The task is to find the strain along [100] under uniaxial stress at which the transverse strain of ZnNi (P4/mmm) reaches 1.30 %, within 0.10 %. This is answered by calculations with PBEsol in SIESTA. A run may be performed at each of the settings -3, -1.5, +1.5 and +3 %, but at no other setting.

At -1.5 %, the first calculation yields 0.60 %.

The result so far is too low, and since a crystal that is stretched in one direction usually shrinks across it, the setting -3 % is the appropriate next step. It gives 1.25 %. The target is thus met within the tolerance, and the search concludes after two runs.